### Screening crystals of space group Pm-3m that contain sulfur for a target longitudinal speed of sound

The aim here is to find which of 11 crystals of space group Pm-3m that contain sulfur has a longitudinal speed of sound of 4.793 km/s within 0.060 km/s, calculating the longitudinal speed of sound with PBEsol in SIESTA for one candidate at a time. Each candidate's mean atomic mass, available before the search, appears in the table below.

| candidate | mean atomic mass (u) |
|---|---|
| Zn3PbS4 | 66.4 |
| Pb4Te3S | 155.5 |
| Pt4Se3S | 131.2 |
| Cd3SnS4 | 73.0 |
| Li8TeS3 | 23.3 |
| Sr4SeS3 | 65.7 |
| Pb4TeS3 | 131.6 |
| Cd3PbS4 | 84.1 |
| Pt4SeS3 | 119.4 |
| La4Se3S | 103.1 |
| La4SeS3 | 91.3 |

The choice of candidates was guided by a trend seen earlier for crystals of space group Pm-3m that contain sulfur: where the mean atomic mass is higher, the longitudinal speed of sound is mostly lower.

The first candidate is Pt4Se3S, whose longitudinal speed of sound comes out as 4.052 km/s.

The value is too low, which points to a crystal with a lower mean atomic mass, and Cd3PbS4, whose mean atomic mass is 84.1 u, yields 4.306 km/s.

Since the result lies below the target, the next candidate has a lower mean atomic mass. It is Sr4SeS3, at 65.7 u, and it gives 4.941 km/s.

The two most recent results, joined by a straight line, point to a mean atomic mass near 70.0 u, and Cd3SnS4, with 73.0 u the closest of those left, gives 4.671 km/s.

Being too low, the result leads to Zn3PbS4, a candidate with a lower mean atomic mass of 66.4 u. Its calculation gives 4.788 km/s.

That matches 4.793 km/s within the tolerance, so this crystal is the one being looked for.